**Matching a set density within a group of crystals of space group Pmm2**

A density of 11.1 g/cm³, within 0.2 g/cm³, is sought among 11 crystals of space group Pmm2. Candidates are calculated one after another with PBEsol in VASP 6.6.1. The mean atomic mass is already available for each candidate. It is shown in the table.

| candidate | mean atomic mass (u) |
|---|---|
| MnFeCoNi5 | 57.9 |
| ZrHfCr2N4 | 53.7 |
| BAsC2 | 27.4 |
| ZrTiMo2N4 | 48.4 |
| ZrMoO6 | 35.4 |
| MnCoB4 | 26.2 |
| BeSiCO | 16.3 |
| CdAg5Pb2 | 133.3 |
| ZrHf2TaSi4 | 92.7 |
| Al4As3P | 45.5 |
| ZrHfV2Si2Ge2 | 71.6 |

Among crystals of space group Pmm2, a higher mean atomic mass mostly goes with a higher density, according to earlier results. The search made use of this.

1. The first candidate is MnFeCoNi5. Its density is 9.0 g/cm³.
2. The value is too low. The search moves to a higher mean atomic mass. ZrHf2TaSi4, with 92.7 u, gives 9.1 g/cm³.
3. This is too low. A crystal with a higher mean atomic mass is next. This is CdAg5Pb2, with a mean atomic mass of 133.3 u. It gives 11.1 g/cm³.

This is the crystal that was looked for. No further crystals were checked.